Control of the pressure to set the density of V3Sn (P6_3/mmc)

Objective: the pressure at which V3Sn (P6_3/mmc) has a density of 7.791 g/cm³, to within 0.020 g/cm³. Method: LDA as implemented in CP2K 2026.2. Calculations are available only at the following settings: 0, 2, 4 and 8 GPa.

Starting at 0 GPa, the calculation returns 7.694 g/cm³.

The current value is too low. Since pressure raises the density, the next run uses 2 GPa and gives 7.789 g/cm³.

This agrees with the target within the tolerance. The search ends after two runs.